**Tuning the band gap of ZnS (P6_3mc) through the strain along [0001] under uniaxial stress**

The question here is which strain along [0001] under uniaxial stress brings the band gap of ZnS (P6_3mc) to 1.87 eV within 0.01 eV. It is answered with PBE calculations in the unnamed code. At settings other than 0, +1.5, +3 and +4.5 %, no runs could be done.

We start at 0 %, which gives 2.03 eV. With the first run at the limit of the range and its value too high, only the settings on the far side were left to try. +1.5 % came next and gave 1.95 eV. The last two runs give a linear estimate of about +3.0 %. The nearest setting to this is +3 %, where the result is 1.87 eV. The result lies close enough to 1.87 eV to count as a match, and the search stopped here.